Target: a transverse strain of 0.28 % for Cu4GeSnTe6 (Cm), tolerance 0.03 %. Variable: strain along [010] under uniaxial stress. Calculations: PET-OMat-S in UPET 0.3.1. Only the settings -1, -0.5, +0.5 and +1 % can be run.

The first run, at +1 %, gives -0.36 %. The current value is too low. Since a crystal that is stretched in one direction usually shrinks across it, the next run uses -0.5 %. It gives 0.13 %. A straight line through the last two runs reaches the target at about -0.96 %. The nearest available setting is -1 %, which gives 0.28 %. This is within tolerance of the target, and the search ends.